We search for the biaxial strain in its plane that brings the mean nearest-neighbour distance of GaS (single layer) to 2.349 Å. The tolerance is 0.003 Å. All runs use LDA in SIESTA. The runs are limited to 0, +1.2, +2.4 and +4.8 %.

The first run, at +4.8 %, gives 2.376 Å. So far the result is too high. Since stretching a crystal usually moves its atoms apart, the next run uses +1.2 %. The result is 2.338 Å. A straight line through the two latest points suggests +2.2 %. Running at +2.4 %, as close as the settings allow, gives 2.350 Å. This is within the tolerance of the target, 2.349 Å. The search ends here, after three runs.

Here are the runs described above, listed in the order made.

```
strain (%)  mean nearest-neighbour distance (Å)
4.8                                       2.376
1.2                                       2.338
2.4                                       2.350
```